At which biaxial strain in the (10-10) plane does the volume per atom of Ga2InBi3 (P3m1) reach 35.7 Å³, within 0.1 Å³? This section answers the question with PBE calculations in Quantum ESPRESSO 7.5. Calculations are available only at 0, +0.75, +1.5 and +2.25 %.

A first calculation at +1.5 % yields 36.3 Å³. So far the value is too high. It is known that stretching a crystal usually gives it more volume. The next run accordingly used 0 % and obtained 35.7 Å³. The value falls within the tolerance, which ends the search after two runs.